The minimum direct gap of GeC (P3m1) as a function of pressure

To determine the pressure that gives GeC (P3m1) a minimum direct gap of 3.32 eV (within 0.01 eV), I performed calculations with WC in ABINIT. Before these calculations, I relaxed the structures with a different method, r2SCAN. Calculations are available only at the following settings: 0, 5, 10 and 20 GPa.

A first calculation at 0 GPa yields 3.10 eV. I began at one end of the range of settings, and the result there was too low. All remaining candidates lie on the opposite side, so the second run uses 5 GPa. It gives 3.28 eV. The direction was right, the distance too small. Going on to 10 GPa, I find 3.32 eV. This meets the target of 3.32 eV within the tolerance, which concludes the search.